# Crystals that contain germanium: screening by minimum direct gap

Candidates are 15 crystals that contain germanium. Want minimum direct gap at 3.657 eV, within 0.100 eV. LDA in the unnamed plane-wave code, one at a time.

Known mean atomic mass for each candidate:

```
candidate,structure,mean atomic mass (u)
SiGe3,P3m1,61.5
HfSiGe2O8,C2/m,40.0
Ge3N4,P31c,39.1
ZrHf2GeO8,C2,54.1
SiGe3,C2/m,61.5
HfSiGe2O8,Cmm2,40.0
ZrSiGe2O8,Cmm2,32.7
Si3Ge3N8,Imm2,29.6
LaNbSiGeO8,I-4m2,38.4
HfSi2GeSn2N8,Pm,46.9
SiGe,R3m,50.4
LiGePO5,Pnma,23.8
GeTe,rock salt,100.1
Si3Ge,P-4m2,39.2
GeSnO4,P-3m1,42.6
```

For crystals that contain germanium, a higher mean atomic mass mostly goes with a smaller minimum direct gap. That is from earlier results. We use it to pick the next candidate.

1. Began with HfSiGe2O8 (C2/m), which gives 2.536 eV.
2. Too low a result points to a lower mean atomic mass, and LiGePO5, at 23.8 u, is calculated next, yielding 3.633 eV.

This is the crystal we were looking for. The search ends.